Tuning the density of SiSn (zinc blende) through the strain along [111] under uniaxial stress

To see where the density of SiSn (zinc blende) comes to 4.329 g/cm³ within 0.004 g/cm³, I varied the strain along [111] under uniaxial stress and calculated each case with PET-OMat-S in UPET. Of all the settings, only -1, 0, +1 and +2 % are open to me for runs.

At 0 %, the first result was 4.356 g/cm³. The last result was too high, and since stretching a crystal usually lowers its density, +1 % was the sensible next setting. That run gave 4.328 g/cm³. This is close enough to 4.329 g/cm³, and the search ended with that run. From an interpolation between the runs, I'd put the point of exactly 4.329 g/cm³ at roughly +0.96 %.